Which of 13 crystals that contain ruthenium has a maximum zone-centre phonon frequency without LO shift of 359 cm⁻¹, within 20 cm⁻¹? Maximum zone-centre phonon frequency without LO shift is calculated one candidate at a time with PET-OMat-S in UPET.

The mean nearest-neighbour distance of each candidate is known from earlier calculations.

```json
[
  {"candidate": "HfTi2RuO8 (P2)", "mean nearest-neighbour distance (Å)": 1.96},
  {"candidate": "NiPdRuSi6 (P3m1)", "mean nearest-neighbour distance (Å)": 2.40},
  {"candidate": "NiCuRu2 (R3m)", "mean nearest-neighbour distance (Å)": 2.56},
  {"candidate": "RuWN2 (P6_3/mmc)", "mean nearest-neighbour distance (Å)": 2.15},
  {"candidate": "MnGaPtRu (F-43m)", "mean nearest-neighbour distance (Å)": 2.64},
  {"candidate": "NiCuRu2 (Cm)", "mean nearest-neighbour distance (Å)": 2.53},
  {"candidate": "TaCoRhRu (Pmmm)", "mean nearest-neighbour distance (Å)": 2.68},
  {"candidate": "Ti2TaRu4W (P4/mmm)", "mean nearest-neighbour distance (Å)": 2.70},
  {"candidate": "Mn2CoRuGe2 (P-6m2)", "mean nearest-neighbour distance (Å)": 2.47},
  {"candidate": "YAl8Ru4 (I4/mmm)", "mean nearest-neighbour distance (Å)": 2.64},
  {"candidate": "Al3Ru2 (P-3m1)", "mean nearest-neighbour distance (Å)": 2.52},
  {"candidate": "TiRuO3 (R3c)", "mean nearest-neighbour distance (Å)": 1.99},
  {"candidate": "GaNi2Ru (Heusler)", "mean nearest-neighbour distance (Å)": 2.53}
]
```

Earlier results for crystals that contain ruthenium show that those with a larger mean nearest-neighbour distance mostly have a lower maximum zone-centre phonon frequency without LO shift. This guides the choice.

1. Start with MnGaPtRu. Its maximum zone-centre phonon frequency without LO shift is 222 cm⁻¹.
2. The result is too low, so Mn2CoRuGe2 follows, its mean nearest-neighbour distance smaller at 2.47 Å. Result 285 cm⁻¹.
3. The value lies below the target, and a candidate with a smaller mean nearest-neighbour distance is taken: NiPdRuSi6 (2.40 Å), which gives 348 cm⁻¹.

That meets the target. The search ends with this crystal after three runs.